Among 12 crystals that contain tungsten, a crystal is sought whose Debye temperature equals 335 K to within 10 K. Candidates are calculated one after the other with PET-OMat-S in UPET. The mean nearest-neighbour distance of each candidate is known from earlier calculations and is listed below.

```
candidate   structure  mean nearest-neighbour distance (Å)
ZrW2N3          P-3m1                                2.182
Cr5W2N7         P-6m2                                2.072
Ta2OsW        Heusler                                2.782
CrW4MoN6           P1                                2.129
TiWSi2Ge2        Amm2                                2.670
RhRu3W2Mo2         Pm                                2.725
IrW              Pmma                                2.736
TiCo6W         P4/mmm                                2.523
WTeO6            P2_1                                1.921
Zr2TaWN2         P4mm                                2.245
Nb3Co6PtW3         Cm                                2.503
TaNbW2           C2/m                                2.780
```

Earlier results for crystals that contain tungsten show that those with a larger mean nearest-neighbour distance mostly have a lower Debye temperature. This guides the choice of candidates. Starting with Nb3Co6PtW3, the calculation gives a Debye temperature of 393 K. As the value exceeds the target, the next candidate is chosen with a larger mean nearest-neighbour distance. This is TiWSi2Ge2 (2.670 Å), which yields 477 K. Against the rule of thumb, TiWSi2Ge2 lies further from the target than the previous candidate. The mean nearest-neighbour distance alone therefore does not determine the result, and the search proceeds. With the value too high, Ta2OsW is chosen next for its larger mean nearest-neighbour distance of 2.782 Å. Its result is 341 K. Having reached the target after three runs, the search ends with this crystal.